# Searching over the pressure for a chosen band gap of ScZn2Se3F (P-6m2)

Here the goal is a band gap of 0.950 eV for ScZn2Se3F (P-6m2), within 0.004 eV, and the setting to vary is pressure. All runs use PBEsol in Quantum ESPRESSO. Keep in mind that calculations could only be done for 0, 2, 4 and 8 GPa.

At 0 GPa, the first calculation comes out at 0.927 eV. With the first run at the end of the range already too low, the search could only move one way. Running 4 GPa gave 0.973 eV. Linearly, the last two runs point to about 2.0 GPa. I used 2 GPa, the nearest setting, and got 0.951 eV. With that, the target is met within tolerance and no further runs are needed.